## Determination of the pressure that yields a prescribed lattice parameter c in GaInAsP (P3m1)

At which pressure does the lattice parameter c of GaInAsP (P3m1) come to 6.6539 Å, within 0.0050 Å? This is determined below with PET-OMAD-S in UPET. The settings considered here are restricted to 0, 1, 2, 3 and 4 GPa.

An initial run is made at 2 GPa and results in 6.7003 Å.

It is known that pressure usually shortens the lattice parameters. With the current value too high, the calculation was therefore repeated at 4 GPa, which yielded 6.6525 Å.

The target is thus reached within the tolerance, and the search was completed after two runs.

Interpolated between the calculated points, exactly 6.6539 Å would be obtained at approximately 3.94 GPa.